### Which biaxial strain in the (0001) plane gives La2O3 (P6/mmm) the wanted in-plane stress

Runs with PBE in CP2K 2026.2 were used to locate the biaxial strain in the (0001) plane at which the in-plane stress of La2O3 (P6/mmm) equals 3.19 GPa to within 0.30 GPa. The set of possible settings is fixed: -2, -1, +1 and +2 %.

The first run is at -1 % and gives -1.73 GPa. So far the value is too low. The next setting follows from the fact that more stretching needs more tensile stress, which points to +1 %. Its result is 1.68 GPa. The straight line through the two most recent points crosses the target at about +1.9 %. Running at +2 %, the nearest option, gives 3.28 GPa. The value is acceptably close to 3.19 GPa, so no further runs are needed.